Finding the share of In replaced by Al that gives InN (wurtzite) a chosen band gap

At which share of In replaced by Al does the band gap of InN (wurtzite) reach 1.8 eV, within 0.2 eV? This section answers the question with HSE06 calculations in VASP 6.6.1. The structures used here come from an earlier relaxation with r2SCAN, not with the method of the present calculations. Calculations are available at 0, 25, 50, 87.5 and 100 % and at no other settings.

A first calculation at 87.5 % yields 4.5 eV. That is too high. To find out which way to move, a second run at 100 % is needed. It gives 5.6 eV. Following a straight line through the last two points, the target should lie near 57 %. So the next run is at 50 %, the closest setting, and gives 2.5 eV. The direction is right and the step too small. The next run, at 25 %, gives 1.7 eV. That is close enough to 1.8 eV, and no further runs are needed.